Searching crystals that contain sulfur for a target density of states near the Fermi level

The task is to pick out, from 12 crystals that contain sulfur, one with a density of states near the Fermi level of 0.25 states/eV per atom within 0.02 states/eV per atom. The candidates are calculated singly with PBEsol in GPAW.

From previous calculations we know the volume per atom for every candidate. Here they are:

| candidate | structure | volume per atom (Å³) |
|---|---|---|
| WS3 | Imma | 18.81 |
| BaTiS3 | P6_3/mmc | 21.98 |
| Cr2SeS | P3m1 | 21.56 |
| NbInS2 | P-6m2 | 20.00 |
| Al2TeS | P4/mmm | 20.99 |
| Cu4TeSeS2 | P3m1 | 19.18 |
| LuS | NiAs type | 19.16 |
| Co3GeSnS2 | R-3m | 14.03 |
| Cd2SeS | P4/mmm | 20.92 |
| VS | WC type | 12.86 |
| NbVCS | R3m | 12.38 |
| La2ZrCuS6 | Fm-3m | 21.08 |

We lean on earlier results for crystals that contain sulfur, in which a larger volume per atom mostly goes together with a lower density of states near the Fermi level.

First up is LuS, with a density of states near the Fermi level of 0.59 states/eV per atom. Too high. Going to a larger volume per atom, we tried BaTiS3 (21.98 Å³) and got 0.26 states/eV per atom. This is the one we were looking for, found after two runs.